### Searching crystals of three elements for a target band gap

Which of 10 crystals of three elements has a band gap of 1.27 eV, within 0.20 eV? The band gap is calculated with B3LYP in VASP for one candidate at a time. The structures were taken from an earlier relaxation with PBEsol. The following table gives the known mean atomic mass of every candidate.

| candidate | structure | mean atomic mass (u) |
|---|---|---|
| ScGaO3 | P6_3/mmc | 32.5 |
| MgV2O6 | C2/m | 24.7 |
| AlIn3As4 | P3m1 | 83.9 |
| TiSiO4 | F-43m | 23.3 |
| MgSnN2 | P3m1 | 42.8 |
| HfGeO4 | Pmmn | 52.5 |
| YCuO2 | R-3m | 46.1 |
| ZrSiO4 | F-43m | 30.6 |
| SiSnC2 | P6_3mc | 42.7 |
| Zn5Se2S3 | Cm | 58.1 |

For crystals of three elements, earlier results indicate that the mean atomic mass and the band gap mostly move in opposite directions: a higher mean atomic mass tends to accompany a smaller value of band gap. The choice of candidates follows this.

1. For ScGaO3, the first candidate, the calculation gives 5.01 eV.
2. Because the result is too high, Zn5Se2S3 is calculated next. Its mean atomic mass of 58.1 u is higher, and it yields 3.03 eV.
3. The last two results, joined by a straight line, point to a mean atomic mass of about 80.9 u. AlIn3As4, with 83.9 u, is the closest remaining candidate and gives 1.19 eV.

This is the crystal that was looked for, and the search ends.